For Pr2MgSnO6 (P4/mmm), the pressure was sought at which the volume per atom equalled 12.21 Å³ to within 0.04 Å³. The runs used PET-OMat-S in UPET. Runs were possible only at the following settings: 0, 2.5, 5 and 10 GPa.

The first run, at 2.5 GPa, gave 12.74 Å³.

Because pressure lowers the volume per atom, a result that was too high indicated which side to search next. The workflow ran 5 GPa and obtained 12.55 Å³.

A straight line through the last two runs reached the target at about 9.5 GPa. The nearest setting available was 10 GPa, which gave 12.22 Å³.

This value was accepted as within the tolerance, which ended the search.